We searched 9 crystals of three elements for one with a shear modulus of 33.36 GPa, within 4.00 GPa, calculating the shear modulus of each candidate in turn with PET-OMAD-S in UPET. For each candidate, the volume per atom was available from previous calculations. These values are listed here.

```
candidate             volume per atom (Å³)
TiAlRu2 (Heusler)                    13.62
Zn4BeS5 (I-4m2)                      18.15
Cd2SeS (R3m)                         26.39
Sc2AlGa3 (R-3m)                      17.06
Ta2Nb3As5 (R-3m)                     17.93
TiSi5N8 (F-43m)                       8.76
Zr3TiSi4 (Pm)                        16.64
CsLiSe (P4/nmm)                      27.92
LiGaC (half-Heusler)                 10.04
```

For crystals of three elements, earlier results had shown that the volume per atom and the shear modulus mostly moved in opposite directions, with a larger volume per atom giving a lower shear modulus. We relied on this when choosing.

1. The calculation for the first candidate, Ta2Nb3As5, gave 46.07 GPa.
2. That was too high, so a crystal with a larger volume per atom came next: Zn4BeS5, whose volume per atom was 18.15 Å³. It gave 38.19 GPa.
3. With the result too high, we chose Cd2SeS, whose volume per atom of 26.39 Å³ was larger. Its calculation gave 15.24 GPa.

After three runs, the search was stopped. The results and the search rule placed the volume per atom of the wanted crystal between 18.15 Å³ and 26.39 Å³, and no remaining candidate had a value there. Of the crystals computed, Zn4BeS5 came closest, with 38.19 GPa against the target of 33.36 GPa.